For In2TeSe (P4/mmm), the question is which pressure gives a volume per atom of 24.1 Å³ within 0.2 Å³. It is answered with MACE-MPA-0 calculations, run in MACE 0.3.16. The choice is limited to 0, 1.5, 3 and 6 GPa, since these are the only settings at which runs can be made.

Starting at 1.5 GPa, the calculation gives 25.3 Å³. Here the value is too high, and pressure lowers the volume per atom. This points to 6 GPa as the next setting, which yields 22.6 Å³.

Following a straight line through the last two runs, the target lies near 3.5 GPa. The next run uses 3 GPa, the nearest setting, and gives 24.1 Å³. This meets the target of 24.1 Å³ within the tolerance, and no further runs are needed.